# A target formation energy among crystals that contain titanium

The search covers 12 crystals that contain titanium and seeks a formation energy of -0.90 eV/atom, within 0.10 eV/atom. The formation energy of each candidate is calculated separately with LDA in Quantum ESPRESSO 7.5.

Earlier calculations provide the mean nearest-neighbour distance for all candidates. These values are collected below.

| candidate | structure | mean nearest-neighbour distance (Å) |
|---|---|---|
| Hf2TiC3 | I4/mmm | 2.1931 |
| TiSi | NiAs type | 2.5354 |
| TiRu | CsCl type | 2.6168 |
| TiCu | WC type | 2.5981 |
| SrTiO3 | cubic perovskite | 2.0852 |
| Hf2Ti7 | Amm2 | 2.6436 |
| Sr2TiPtO6 | I4/m | 2.0544 |
| TiB | Pnma | 2.0519 |
| Ti3NbSi8 | Amm2 | 2.4677 |
| La2ScTiO6 | P4/mmm | 2.1132 |
| Ti3Sn | Pm-3n | 2.6351 |
| TiCu | P4/nmm | 2.5349 |

For crystals that contain titanium, earlier results indicate that the mean nearest-neighbour distance and the formation energy mostly rise together: a larger mean nearest-neighbour distance tends to accompany a higher formation energy. The choice of candidates follows this. Starting with SrTiO3, the formation energy is found to be -3.58 eV/atom. To raise the value, the next candidate is TiCu (WC type), with a larger mean nearest-neighbour distance of 2.5981 Å. Its result is 0.08 eV/atom. A linear estimate from the last two results puts the target near a mean nearest-neighbour distance of 2.4608 Å. The nearest remaining candidate is Ti3NbSi8 (2.4677 Å), which yields -0.64 eV/atom. Because the result is too high, Hf2TiC3 is calculated next. Its mean nearest-neighbour distance of 2.1931 Å is smaller, and it yields -0.94 eV/atom. The target of -0.90 eV/atom is met by Hf2TiC3 at -0.94 eV/atom. In total, four runs were needed.